The task is to find the biaxial strain in the (0001) plane at which W3MoTe2Se6 (P3m1) has an effective electron mass of 0.554 mₑ, to within 0.010 mₑ. The calculations use GLLB-SC in GPAW 26.7.0. These calculations start from structures that had already been relaxed with PBE+D3(BJ). Only the following settings are available for runs: -1.5, -0.75, 0 and +1.5 %.

We begin at +1.5 % and obtain 0.684 mₑ. The result at the extreme setting exceeds the target, which leaves settings on a single side. Of these, −0.75 % is the next to run, and it returns 0.523 mₑ. A straight line through the last two runs reaches the target at about −0.32 %. The nearest available setting is 0 %, which gives 0.553 mₑ. We have reached the target of 0.554 mₑ within the tolerance, which ends the search.